Which of the crystals of four elements has the maximum zone-centre phonon frequency without LO shift I am after

I want to find which of 14 crystals of four elements has a maximum zone-centre phonon frequency without LO shift of 638.34 cm⁻¹, within 20.00 cm⁻¹. I calculate the maximum zone-centre phonon frequency without LO shift for one candidate at a time with PET-MAD-S 1.6 in UPET.

Earlier calculations give the following volumes per atom for the candidates:

| candidate | volume per atom (Å³) |
|---|---|
| In5As2P2N (R3m) | 24.52 |
| Ti2TaSiC2 (P6_3mc) | 12.31 |
| Ba3ZrSn2O9 (P-3m1) | 14.36 |
| TiMoSiC (R3m) | 12.85 |
| ZnCdPF (P-6m2) | 18.49 |
| LaAgSO (P4/nmm) | 18.73 |
| K2SiPbTe4 (C2/m) | 33.59 |
| Ti3W2MoSi3 (I4mm) | 14.98 |
| GeSb2Te2Se2 (I-4m2) | 29.58 |
| ZrTa2NbSi2 (Fmm2) | 16.80 |
| TiAlCN (R3m) | 9.30 |
| AlIn4As3N2 (C2) | 20.99 |
| Ti2PtMoSi4 (Pm) | 14.88 |
| ScAlIn2N4 (Cm) | 13.89 |

Among crystals of four elements, a larger volume per atom has mostly gone with a lower maximum zone-centre phonon frequency without LO shift in earlier results, so I let that guide the choice.

1. For GeSb2Te2Se2, the first candidate, the result is 134.66 cm⁻¹.
2. To bring the value up I chose Ti2TaSiC2, whose volume per atom of 12.31 Å³ is smaller. Its result is 629.27 cm⁻¹.

Good enough: this crystal meets the target, and it took two runs.